At which pressure does the band gap of KMg4As2P (P4/mmm) come to 1.58 eV, within 0.02 eV? This is answered with calculations in VASP, using HSE06. The available settings are limited to 0, 1, 2, 3 and 4 GPa.

The first run is at 0 GPa. It gives 1.81 eV. With the starting setting at the edge of what is available and its result above the target, the search can only proceed in one direction. It moves to 2 GPa, where the calculation returns 1.65 eV. The last two runs define a straight line. That line meets the target at about 2.9 GPa. The next run is at the nearest available setting, 3 GPa, and gives 1.58 eV. This value is close enough to 1.58 eV. The search ends after three runs.